## Matching a desired shear modulus within crystals of three elements

From a pool of 8 crystals of three elements, one candidate at a time is calculated with r2SCAN in VASP, with the goal of finding a shear modulus of 13 GPa to within 2 GPa. Previously computed values of the volume per atom are collected for all candidates in the following table.

| candidate | structure | volume per atom (Å³) |
|---|---|---|
| SrPt2O6 | P-31m | 14.168 |
| K8Se3S | Pm-3m | 36.787 |
| CaMg2Sb2 | P-3m1 | 28.526 |
| CaMoO3 | cubic perovskite | 12.172 |
| PbSb2O6 | P-31m | 14.713 |
| K2PtC2 | P-3m1 | 23.756 |
| IrRuO4 | I4_1md | 10.591 |
| CsHgCl3 | cubic perovskite | 30.290 |

For crystals of three elements, earlier data suggest that the shear modulus is mostly lower where the volume per atom is larger, which is used to direct the search.

The first candidate, CaMoO3, gives a shear modulus of 71 GPa.

The result is above the target, so CaMg2Sb2, with a larger volume per atom of 28.526 Å³, is calculated next and gives 29 GPa.

A straight line through the last two results places the target at a volume per atom of about 34.756 Å³. Of the remaining candidates, K8Se3S (36.787 Å³) comes closest and gives 9 GPa.

As this falls short of the target, a crystal with a smaller volume per atom is chosen next: CsHgCl3, with 30.290 Å³, which gives 13 GPa.

The result agrees with 13 GPa within the tolerance, so this crystal is the one sought.